From a set of 12 crystals that contain zinc, a crystal with an effective hole mass of 0.47 mₑ, within 0.02 mₑ, is to be found by successive PBE calculations with FLEUR. All calculations were carried out on structures previously relaxed with PBEsol. Below, the candidates are given with the minimum direct gap known from earlier calculations.

| candidate | structure | minimum direct gap (eV) |
|---|---|---|
| ZnHgS2 | P-4m2 | 0.59 |
| CaZn2P2 | P-3m1 | 1.09 |
| MgZnGeO3 | P3m1 | 1.08 |
| ZnGeN2 | R-3m | 1.11 |
| ZnCdSe2 | P3m1 | 0.78 |
| ZnO | wurtzite | 0.82 |
| Zn2HgTe3 | P6_3mc | 0.34 |
| CdZnS2 | P-4m2 | 1.52 |
| LiZnP | half-Heusler | 1.73 |
| ZnPbSeS | P3m1 | 1.56 |
| ZnCd2Te2Se | P3m1 | 0.45 |
| MgZnSe2 | R3m | 1.69 |

Earlier results for crystals that contain zinc show that a larger minimum direct gap mostly goes with a larger effective hole mass, and this trend is used to guide the choice of candidates.

For ZnCd2Te2Se, chosen as the starting candidate, the effective hole mass is found to be 0.17 mₑ. As the result is too low, ZnO is calculated next, its minimum direct gap of 0.82 eV being larger. It yields 0.46 mₑ. The target of 0.47 mₑ is thus met by this crystal, and no further candidates were examined.